**Which of the crystals of space group Immm reaches a given band gap**

Using rev-vdW-DF2 in VASP, we work through 8 crystals of space group Immm, one at a time, in search of a band gap of 0.9 eV within 0.2 eV. The following table shows the formation energy of each candidate, taken from earlier calculations.

| candidate | formation energy (eV/atom) |
|---|---|
| ZnSn2F6 | -2.296 |
| Ca2MgS3 | -2.076 |
| NiPdW2O8 | -1.642 |
| Ga3Sb2N | 0.069 |
| TaI2Cl2 | -1.166 |
| Ca2MgSe3 | -1.812 |
| Ca2MgO3 | -3.052 |
| ZnPb2F6 | -2.366 |

For crystals of space group Immm, earlier results link a higher formation energy to a mostly smaller band gap, and the search relies on this link.

We calculate Ca2MgO3 first and obtain 4.1 eV. The value exceeds the target, so we move to TaI2Cl2, whose formation energy of -1.166 eV/atom is higher. It gives 1.0 eV. The result matches the target within the tolerance, which identifies this crystal as the one sought.